The aim is to find the biaxial strain in the (100) plane at which the mean nearest-neighbour distance of TiSi2GeO8 (Immm) equals 1.823 Å, within a tolerance of 0.002 Å. The calculations use r2SCAN in VASP. The set of settings at which calculations were possible is limited to -2, -1, 0, +1 and +2 %.

The starting point is 0 %, for which the calculation returns 1.812 Å. Given that the present result is too low, and given that stretching a crystal usually moves its atoms apart, the appropriate next setting is +2 %. It gives 1.824 Å. This meets the target: at +2 %, the value is 1.824 Å. The runs, when interpolated, suggest that the value would equal 1.823 Å exactly at about +1.83 %.